## Determination of the biaxial strain in the (110) plane at which ZrTiPb2O6 (P4mm) attains a prescribed volume per atom

This problem asks for the biaxial strain in the (110) plane that brings the volume per atom of ZrTiPb2O6 (P4mm) to 13.43 Å³, within 0.03 Å³. Each run is a PET-MAD-S 1.6 calculation in UPET. A run may be performed at each of the settings -1.2, 0, +1.2 and +2.4 %, but at no other setting.

At +1.2 %, the first calculation yields 13.84 Å³. With the value too high, the choice of the next setting follows from physics: stretching a crystal usually gives it more volume. The run at -1.2 % gives 13.41 Å³. The result agrees with the target of 13.43 Å³ within the tolerance, so the search is complete after two runs.